Search over strain along [1-100] under uniaxial stress for a target minimum direct gap of Zn5Te3S2 (R3m)

I wanted to find the strain along [1-100] under uniaxial stress at which the minimum direct gap of Zn5Te3S2 (R3m) reaches 0.25 eV, within 0.01 eV, using PBEsol calculations in VASP. Calculations can be carried out at -2.25, -1.5, -0.75 and 0 % and at no other setting.

At -1.5 %, the first result was 0.21 eV.

The value is below the target. To find the direction, I tried -0.75 %, which gave 0.25 eV.

The result lies within the tolerance of the target, so no further runs are needed.